Finding the pressure that gives CuBiS2 (P3m1) its target density

We want the pressure at which the density of CuBiS2 (P3m1) comes to 6.38 g/cm³, give or take 0.03 g/cm³, and we are finding it with PET-MAD-S 1.6 in UPET. We can carry out the calculations at 0, 2, 4 and 6 GPa, and at no other settings.

We started at 0 GPa and got 5.95 g/cm³.

So far the result is too low. Since pressure raises the density, we moved to 2 GPa next, and that gave 6.18 g/cm³.

A linear estimate from the last two runs points to about 3.7 GPa. The nearest available setting is 4 GPa, and it gives 6.39 g/cm³.

That result falls inside the tolerance, which completes the search.